I ask at which thickness of a film with (110) faces the minimum direct gap of AlAs (zinc blende) reaches 0.82 eV, within 0.05 eV, and answer this with r2SCAN calculations in VASP. Before these calculations, I relaxed the crystal structures with a different method, PBEsol. The settings available to me were 6, 10, 14.1 and 18.1 Å, and I have no results in between.

A first calculation at 14.1 Å results in 1.69 eV.
This is too high, and a single run does not show which direction to take, so I run a second calculation at 6 Å. It gives 0.80 eV.
The result agrees with 0.82 eV within the tolerance, which concluded the search. In total I made two runs.